The question addressed here is what pressure gives W3MoSe8 (P-6m2) a band gap of 0.770 eV, within 0.030 eV. It is answered by a sequence of GFN1-xTB calculations in tblite. Calculations are available only at the following settings: 0, 2, 4 and 8 GPa.

The initial setting is 0 GPa, and the corresponding result is 1.102 eV.

At the extreme setting used first, the value was too high. This leaves only the settings on one side to be tried. The run at 4 GPa gives 0.786 eV. This lies within the tolerance around the target of 0.770 eV, and the search ends after two runs.